For Al4GaAs5 (I-4), we search for the share of As replaced by P that gives an effective hole mass of 0.294 mₑ within 0.004 mₑ, using PBE+D3(BJ) in CP2K 2026.2. We take the crystal structures from relaxations carried out with PBEsol. Runs exist only at the following settings: 0, 20, 60, 80 and 100 %.

The first run, at 0 %, gives 0.211 mₑ. A value that is too low at the outermost setting leaves only one direction open. The search therefore tries 60 % next and obtains 0.283 mₑ.

We keep the direction and extend the step to 80 %, which returns 0.304 mₑ. Between 60 % and 80 % the result passes the target of 0.294 mₑ, but both values stay outside the tolerance and no further setting is available. The best result is 0.304 mₑ, at 80 %. A straight line through the two results reaches the target at about 70 %.